**The lattice thermal conductivity at 300 K of crystals that contain oxygen: a search for a given value**

To identify which of 14 crystals that contain oxygen reaches a lattice thermal conductivity at 300 K of 26.2 W/(m K) within 3.0 W/(m K), the lattice thermal conductivity at 300 K is calculated candidate by candidate with PBEsol as implemented in Quantum ESPRESSO 7.5. Earlier calculations provide the Debye temperature for each candidate, as summarized below.

```
candidate    structure  elastic Debye temperature (K)
CaZnC2O6           R-3                          512.6
KNbO3              R3m                          450.4
MgCO3             R-3c                          736.7
AgBO2            I-42d                          559.6
BeO        zinc blende                         1238.4
Sr6GeO8          Fm-3m                          445.9
SiO2          I4_1/amd                         1029.1
MgZnAl4O8        F-43m                          778.5
LiBO2            I-42d                         1073.3
KYO2              R-3m                          473.1
CaLi2GeO4        I-42m                          538.6
ZnCO3             R-3c                          554.3
MgAl2O4         spinel                          823.5
Y2O3             P-3m1                          425.3
```

The choice of candidates was guided by earlier results for crystals that contain oxygen, according to which those with a higher Debye temperature mostly show a higher lattice thermal conductivity at 300 K. The first candidate is CaZnC2O6, for which a lattice thermal conductivity at 300 K of 3.9 W/(m K) is obtained. The result lies below the target. Accordingly, AgBO2, whose Debye temperature of 559.6 K is higher, is calculated next and gives 7.7 W/(m K). To raise the result, a crystal with a higher Debye temperature is selected: MgCO3 (736.7 K). Its calculation yields 15.4 W/(m K). From a straight line through the last two points, the target is expected near a Debye temperature of 985.1 K. Among those remaining, SiO2 (1029.1 K) is nearest, and its calculation gives 83.7 W/(m K). A linear estimate from the two most recent results suggests a Debye temperature of roughly 782.9 K. The closest candidate left is MgZnAl4O8, at 778.5 K, which yields 25.6 W/(m K). The target of 26.2 W/(m K) is reached within the tolerance, and the search was completed after five runs with this crystal.